I have 11 films that contain niobium to choose from and want one with a density of states near the Fermi level of 0.61 states/eV per atom, within 0.01 states/eV per atom. The density of states near the Fermi level is calculated with PBEsol in Quantum ESPRESSO, candidate by candidate. Earlier calculations give the mean nearest-neighbour distance of each candidate, listed in the table below.

```
candidate,crystal structure,film,mean nearest-neighbour distance (Å)
ZrNbP(001),Pnma,12.4 Å,2.5678
NbSiC2(11-20),P6_3mc,8.0 Å,1.9024
TaNbW2Mo2(010),Amm2,6.8 Å,2.7074
Nb6AsP5(010),Imm2,10.1 Å,2.4774
NbVS4(010),Cmmm,16.6 Å,2.3030
NbMoAs2(10-10),P-3m1,8.6 Å,2.4894
TiNbSi4(010),Amm2,5.3 Å,2.4844
Ti3Nb2N5(110),I4/mmm,4.3 Å,2.0898
TaNb3O8(100),Cmmm,6.9 Å,1.9537
Zr2NbN3(10-10),P-3m1,11.0 Å,2.1369
ZrNbCN(11-20),R3m,6.4 Å,2.1052
```

Within films that contain niobium, the earlier data show that a larger mean nearest-neighbour distance usually means a higher density of states near the Fermi level. This guides which crystal I look at next.

My first calculation is for Zr2NbN3(10-10), and it gives 0.46 states/eV per atom. The result lies below the target. Next I take NbVS4(010), with a larger mean nearest-neighbour distance of 2.3030 Å, and obtain 0.61 states/eV per atom. With this crystal I have found the one with 0.61 states/eV per atom, after two runs in all.